We ask which of 11 crystals that contain sodium has a volume per atom of 26.695 Å³, within 0.800 Å³, and calculate the volume per atom one candidate at a time with vdW-DF-cx in SIESTA 5.4.2. The following table lists the mean atomic mass, known beforehand for every candidate.

```
candidate     structure  mean atomic mass (u)
K5NaSe3           P-62m                 50.60
Na2NiO2           P-3m1                 27.33
Na4BrF3           Pm-3m                 28.61
NaLi2Sb         Heusler                 39.66
NaBiSe2            R-3m                 97.48
Na4HgP2            R-3m                 50.64
NaBiS2           P4/mmm                 74.02
NaLaZr2O6          Amm2                 44.03
NaNbO3             P4mm                 32.78
Na10In2Se3S5         P1                 42.84
Cs5NaSe3          P-62m                102.72
```

The search draws on earlier results for crystals that contain sodium, in which the volume per atom is mostly larger where the mean atomic mass is higher.

For NaLaZr2O6, the first candidate, we obtain a volume per atom of 13.926 Å³.

Since the value lies below the target, we choose a higher mean atomic mass and calculate NaBiS2 (74.02 u), which gives 23.257 Å³.

The value falls short, so we move to NaBiSe2, with a higher mean atomic mass of 97.48 u. It returns 27.158 Å³.

That matches the target of 26.695 Å³, and the search stops after three runs.